### Which pressure gives TiWO4 (Cmmm) the wanted lattice parameter c

To find the pressure at which the lattice parameter c of TiWO4 (Cmmm) is 2.8263 Å, within 0.0020 Å, I ran a series of calculations with PBEsol in CP2K. Bear in mind that the calculations can be set up at 0, 2.5, 5 and 7.5 GPa and at no other settings.

At 7.5 GPa, the first calculation came out at 2.8127 Å. The value so far was too low, and since pressure usually shortens the lattice parameters, the next setting had to lie on the side that corrects this. I chose 5 GPa, which gave 2.8211 Å.

A straight line through the last two runs reaches the target at about 3.5 GPa, and the nearest setting available is 2.5 GPa, which gave 2.8299 Å. The search ended without a match. The target of 2.8263 Å lies between the results for the neighbouring settings 2.5 GPa and 5 GPa, but neither comes within the tolerance. 2.5 GPa is the closer one, giving 2.8299 Å. Interpolating linearly between the two, the target would be reached at about 3.5 GPa.

All of the runs described so far are listed below, from first to last.

```
pressure (GPa),c (Å)
7.5,2.8127
5,2.8211
2.5,2.8299
```